### Finding the thickness of a film with (11-20) faces that sets the ionisation energy of InAlSb2 (R3m)

We look for the thickness of a film with (11-20) faces at which InAlSb2 (R3m) has an ionisation energy of 4.77 eV. A deviation of up to 0.01 eV is accepted. Each run is a PBE calculation with CP2K. The list of possible settings is fixed: 4.5, 6.8, 9.1 and 11.4 Å. Runs at other settings are not possible.

The first run, at 9.1 Å, gives 4.74 eV.

The result lies below the target. A second run at 11.4 Å should show the direction. It gives 4.69 eV.

Wrong direction. A run at 4.5 Å, on the other side, gives 4.98 eV.

The target lies between the results at 4.5 Å and 9.1 Å. So the next run is at 6.8 Å, between them. It gives 4.77 eV.

This value is close enough to the target of 4.77 eV. The search took four runs.